# The biaxial strain in the (0001) plane needed for a chosen mean nearest-neighbour distance in AlGaO3 (R3c)

For AlGaO3 (R3c), which biaxial strain in the (0001) plane brings the mean nearest-neighbour distance to 1.9085 Å, within 0.0020 Å? We calculate it with LDA, using the unnamed code. The available runs are at 0, +1.2, +2.4 and +3.6 % only.

The first run, at 0 %, gives 1.8663 Å. So far the result is too low. The physics helps here: stretching a crystal usually moves its atoms apart. Following that, we run +2.4 % and obtain 1.8934 Å.

Fit a straight line to the last two results and the target lands at roughly +3.7 %. At +3.6 %, the nearest setting, we get 1.9079 Å. This is close enough to 1.9085 Å, within the tolerance. The search ends after three runs.